A search of crystals of space group Fm-3m that contain oxygen by transverse speed of sound

This section searches 9 crystals of space group Fm-3m that contain oxygen for one with a transverse speed of sound of 3.86 km/s. A deviation of 0.04 km/s is allowed. Each candidate is calculated separately with MACE-MPA-0 in MACE.

The mean atomic mass is already known for every candidate. It is listed in the table below.

| candidate | mean atomic mass (u) |
|---|---|
| La2ScAlO6 | 45 |
| La2ScTiO6 | 47 |
| La2AlFeO6 | 46 |
| Ba2ZrNbO6 | 55 |
| Ba2HfNbO6 | 64 |
| Ba2LaNbO6 | 60 |
| Ba2TiNbO6 | 51 |
| NaLaTa2O6 | 62 |
| SrCaTi2O6 | 32 |

Among crystals of space group Fm-3m that contain oxygen, a higher mean atomic mass mostly goes with a lower transverse speed of sound. This is known from earlier results. It helps us choose the next candidate.

The first candidate is Ba2LaNbO6. Its transverse speed of sound comes out as 2.44 km/s. The result falls short of the target. The next crystal needs a lower mean atomic mass. La2ScAlO6 fits this with 45 u. Its result is 3.86 km/s. This crystal meets the target. No further candidates need to be checked.